Task: find the strain along [110] under uniaxial stress at which the density of BaO2 (I4/mmm) reaches 5.84 g/cm³, within 0.01 g/cm³. Calculations with PBEsol+D3(BJ) in Quantum ESPRESSO 7.5. Runs are available only at -1.5, -0.75, 0, +0.75 and +1.5 %.

The first calculation, at 0 %, gives 5.90 g/cm³. Value so far is too high. Since stretching a crystal usually lowers its density, the next setting is +1.5 %, which gives 5.85 g/cm³. The result is close enough to 5.84 g/cm³. Search ends.